The aim is to find the biaxial strain in the (010) plane at which HfTiO4 (C2/m) has a mean nearest-neighbour distance of 1.9729 Å, to within 0.0010 Å. Calculations were performed with r2SCAN+D3(BJ)-ATM using the unnamed plane-wave code. Calculations are available only at the following settings: 0, +1, +2 and +3 %.

A first calculation at +1 % gives 1.9561 Å. As stretching a crystal usually moves its atoms apart, and the value obtained so far was too low, the search continued with +3 %. The result was 1.9732 Å. This value lies within the tolerance of the target, and the search stops after two runs. For reference, interpolation between the runs gives about +2.96 % for exactly 1.9729 Å.